Setting thickness of a film with (0001) faces to obtain a target minimum direct gap for SiO2 (P3_221)

For SiO2 (P3_221), the thickness of a film with (0001) faces was sought at which the minimum direct gap equalled 5.737 eV to within 0.010 eV. The runs used HSE06@PBE in GPAW. These calculations started from structures that had already been relaxed with PBEsol. Calculations could be carried out only at 5.5, 7.3, 9.1 and 10.9 Å.

The first run, at 9.1 Å, gave 5.702 eV. The value was below the target. Since one run gave no direction, a second run followed at 10.9 Å, giving 5.744 eV. This met the tolerance, and no further runs were needed. In total, two runs were made.